One at a time, 11 crystals that contain lithium are calculated with PBEsol in Quantum ESPRESSO 7.5 until one gives a heat capacity at 300 K of 22.31 J/(K·mol of atoms) within 0.06 J/(K·mol of atoms).

For each candidate, the mean nearest-neighbour distance from earlier calculations is shown below.

```
candidate     structure  mean nearest-neighbour distance (Å)
LiPd2Sn         Heusler                                 2.71
LiYS2              R-3m                                 2.69
Li2AlPd           F-43m                                 2.61
LiI            wurtzite                                 2.74
KLiSe            P4/nmm                                 2.85
LiPt            WC type                                 2.62
Li3Ag        Cu3Au type                                 2.84
LiAu3        Cu3Au type                                 2.82
LiIr            WC type                                 2.64
Li2Te      antifluorite                                 2.79
LiPt3        Cu3Au type                                 2.70
```

Earlier results for crystals that contain lithium indicate that those with a larger mean nearest-neighbour distance mostly have a higher heat capacity at 300 K, which is used to guide the search.

1. We begin with LiAu3, obtaining 24.39 J/(K·mol of atoms).
2. Next is Li2AlPd, whose mean nearest-neighbour distance of 2.61 Å is smaller. Its result is 22.09 J/(K·mol of atoms).
3. The linear estimate for mean nearest-neighbour distance is about 2.63 Å. Of the remaining candidates, LiPt (2.62 Å) is nearest and returns 22.35 J/(K·mol of atoms).

The result matches the target of 22.31 J/(K·mol of atoms), so this crystal is the one sought.